We search 16 crystals that contain indium for a bulk modulus of 148.74 GPa, within 5.00 GPa, running MACE-MPA-0 in MACE for one candidate at a time. We start from the mean nearest-neighbour distance of each candidate, known from earlier calculations:

| candidate | mean nearest-neighbour distance (Å) |
|---|---|
| TaInO4 (P2/c) | 1.9822 |
| AlGaInN3 (P3m1) | 1.9550 |
| Al3InSb3N (R3m) | 2.2712 |
| Ga3In3As4P2 (C222) | 2.5094 |
| TaNbIn2Fe4 (R-3m) | 2.6754 |
| ScInN2 (P4/mmm) | 2.3031 |
| LiIn2Cu3 (P6_3/mmc) | 2.5567 |
| InAlN2 (P3m1) | 1.9610 |
| InB2P3 (Imm2) | 2.0943 |
| Ga2In2Sb3As (R3m) | 2.6761 |
| GaIn2As2P (Cm) | 2.5147 |
| Al2GaIn3Sb6 (P-4m2) | 2.7389 |
| In3SbAsP (Cm) | 2.6417 |
| LiInAsCl (R3m) | 2.5656 |
| ScInCu2S4 (P222_1) | 2.3770 |
| Sc3Zn2InO8 (R-3m) | 2.0762 |

We choose candidates with one rule in mind: in earlier results for crystals that contain indium, those with a larger mean nearest-neighbour distance mostly had a lower bulk modulus.

We start with In3SbAsP. Its bulk modulus comes out as 50.43 GPa. Because the result is too low, InB2P3 is calculated next. Its mean nearest-neighbour distance of 2.0943 Å is smaller, and it yields 100.58 GPa. The result is below the target, which points to a crystal with a smaller mean nearest-neighbour distance. For AlGaInN3, with a mean nearest-neighbour distance of 1.9550 Å, the value obtained is 155.86 GPa. A linear estimate based on the last two results gives a mean nearest-neighbour distance of about 1.9729 Å. The closest remaining candidate, TaInO4 with 1.9822 Å, gives 163.99 GPa. This step, to TaInO4, went against the expected trend and away from the target. So the mean nearest-neighbour distance is only part of the picture, and the search continues. As the result is too high, Sc3Zn2InO8 was taken next because of its larger mean nearest-neighbour distance, 2.0762 Å, and it gives 149.47 GPa. That matches the target within the tolerance. This crystal is the one we were looking for.